Using UPET 0.3.1 with PET-OMat-S, we searched for the pressure that brought the volume per atom of Pd2Si (P-62m) to 14.18 Å³, within a tolerance of 0.03 Å³. Only the settings 0, 2.5, 5 and 7.5 GPa were available for the calculations.

The starting point was 0 GPa, with a result of 14.41 Å³. It is known that pressure lowers the volume per atom. As the current value was too high, 5 GPa was tried next and yielded 14.01 Å³. A linear estimate from the last two runs placed the target near 2.9 GPa. The run at 2.5 GPa, the closest available setting, yielded 14.20 Å³. The run at 2.5 GPa gave 14.20 Å³, which met the target of 14.18 Å³, after three runs in total.